### Screening of crystals that contain yttrium for a wanted Young's modulus

Which of 10 crystals that contain yttrium has a Young's modulus of 76.99 GPa, within 8.00 GPa, is determined with PET-MAD-S 1.6 in UPET, the Young's modulus being calculated for one candidate at a time.

Earlier calculations give the following values of the formation energy for the candidates.

```
candidate	structure	formation energy (eV/atom)
Ca2Y2Bi2C	P-6m2	-0.516
YSc5N6	C2/m	-2.154
YAlGa2N4	Cm	-1.022
Y3MgN	Pm-3m	-0.858
Y4PSe3	Pm-3m	-2.018
Y2AlIn5	I4/mmm	-0.498
YAlAg2H8	I-4	-0.029
YN	P6_3/mmc	-1.907
Y6ScAlN8	P2/m	-1.847
YSc2InP4	I4/mmm	-1.239
```

It is known from earlier results for crystals that contain yttrium that the Young's modulus is mostly lower when the formation energy is higher. The search is directed accordingly.

The search starts with Y4PSe3, giving 86.35 GPa. Since the target has been exceeded, YN is chosen for its higher formation energy of -1.907 eV/atom, and it gives 148.17 GPa. For YN, the value departs from the target against expectation. Evidently more than the formation energy matters, and further candidates are calculated. Since the target has been exceeded, YSc2InP4 is chosen for its higher formation energy of -1.239 eV/atom, and it gives 122.94 GPa. The value lies above the target. The next candidate, Y3MgN, has a higher formation energy (-0.858 eV/atom) and yields 127.27 GPa. The value obtained for Y3MgN does not follow the expected tendency and moves away from the target. The formation energy alone is thus not decisive, and the search proceeds. As the value is too high, Y2AlIn5 is calculated next, its formation energy being higher at -0.498 eV/atom. The result is 80.92 GPa. The crystal sought is thus found after five runs.